Selecting a crystal by band gap among crystals of space group I4/mmm

This search looks among 9 crystals of space group I4/mmm for a band gap of 3.40 eV, within 0.09 eV, calculating one candidate at a time with HSEsol in VASP. PBEsol was used beforehand to relax the crystal structures.

The mean atomic mass of each candidate is already known and is listed below.

```
candidate	mean atomic mass (u)
Sc2SeO2	40.18
Na2PdH4	22.35
Sr2TiO4	41.01
Li3ICl2	36.44
Lu2InN3	84.46
Sc2InN3	41.13
SnPb4Se5	134.24
Bi2SeO2	105.79
Sc2SO2	30.79
```

The choice is guided by earlier results for crystals of space group I4/mmm: those with a higher mean atomic mass mostly have a smaller band gap.

The first candidate is SnPb4Se5, with a band gap of 0.30 eV.

Since the result is too low, Sc2InN3 is chosen for its lower mean atomic mass (41.13 u). It gives 1.50 eV.

Na2PdH4 follows, as its mean atomic mass of 22.35 u is lower and the last result was too low. The result is 3.37 eV.

This is within the tolerance of the target, so this crystal is the one sought.